A wanted shear modulus among crystals that contain chlorine: work so far

The task is to find, among 13 crystals that contain chlorine, a crystal whose shear modulus is 11.30 GPa to within 0.90 GPa. Each candidate is calculated separately using MACE with MACE-MPA-0.

Before choosing, I collected the volume per atom of each candidate from earlier calculations, as shown in the following table.

| candidate | structure | volume per atom (Å³) |
|---|---|---|
| Y4PClO4 | P2/m | 17.11 |
| Na6IClO2 | P4/mmm | 20.66 |
| La2B4BrClO8 | P1 | 14.29 |
| MgZr2As3Cl | P4/mmm | 22.33 |
| Li6HgCl8 | Fm-3m | 19.30 |
| La2Br3Cl3 | P-6 | 29.50 |
| Ca2ZnCl2O2 | I4/mmm | 16.69 |
| CsHgCl3 | cubic perovskite | 31.60 |
| Cs2NaLaCl6 | P4/mmm | 35.30 |
| La3YCl12 | P-6 | 26.67 |
| Bi6Sb2AsPCl2O8 | P1 | 20.37 |
| Li6FeCl8 | Fm-3m | 18.54 |
| Y2PBrCl2 | Pmmm | 28.57 |

Earlier results for crystals that contain chlorine indicate that the shear modulus tends to be lower when the volume per atom is larger, so I chose candidates with this in mind.

1. The first candidate is La3YCl12, with a shear modulus of 17.20 GPa.
2. Above target, so the next candidate is La2Br3Cl3, with a larger volume per atom of 29.50 Å³. It gives 15.67 GPa.
3. The value is above the target. I therefore chose CsHgCl3, with its larger volume per atom of 31.60 Å³, and got 11.20 GPa.

I therefore ended the search here, since this is the crystal I set out to find.